Screening crystals of space group Pmm2 for a given minimum direct gap

One candidate at a time, r2SCAN+rVV10 calculations in VASP give the minimum direct gap of 15 crystals of space group Pmm2, until one reaches 1.3 eV within 0.1 eV.

Previous calculations supply the following values of volume per atom:

| candidate | volume per atom (Å³) |
|---|---|
| ScNbPb2O6 | 13.74 |
| In4SbAsP2 | 28.29 |
| ZrTiN2Cl2 | 18.08 |
| TaSn2BiO6 | 16.08 |
| GaBN2 | 11.13 |
| Sr2TaBiO6 | 16.55 |
| AlB3N4 | 10.29 |
| TaSn2SbO6 | 15.42 |
| GaIn3As4 | 26.69 |
| WMo3S8 | 18.09 |
| TaPb2BiO6 | 16.54 |
| ZrTiI2N2 | 22.60 |
| Sr2ZrPbO6 | 14.67 |
| InBN2 | 12.31 |
| MgCdSeS | 25.40 |

Within crystals of space group Pmm2, earlier results link a larger volume per atom to a smaller minimum direct gap in most cases. This points the search to the next candidate.

The first candidate is TaSn2BiO6, with a minimum direct gap of 2.0 eV.

The result is above the target. We turn to ZrTiN2Cl2, whose volume per atom is larger at 18.08 Å³, and obtain 1.3 eV.

This result lies within the tolerance, which identifies the crystal being searched for.